The biaxial strain in the (10-10) plane at which GePb2Se3 (P-3m1) reaches a chosen volume per atom

Problem: find the biaxial strain in the (10-10) plane for which the volume per atom of GePb2Se3 (P-3m1) is 25.930 Å³, within 0.030 Å³. Method: calculations with PBEsol, carried out in GPAW. Keep in mind that the crystal can be computed at -0.5, 0, +0.5 and +1 % only.

The first run, at 0 %, gives 25.875 Å³. It is known that stretching a crystal usually gives it more volume. Since the value so far is too low, this points the search toward +0.5 %, and that setting gives 26.019 Å³. Since 0 % and +0.5 % are neighbouring settings whose results enclose the target of 25.930 Å³, and neither result falls within the tolerance, no available setting meets the target. We report 0 %, which comes closest with 25.875 Å³. A straight line between the two results puts the target at about +0.19 %.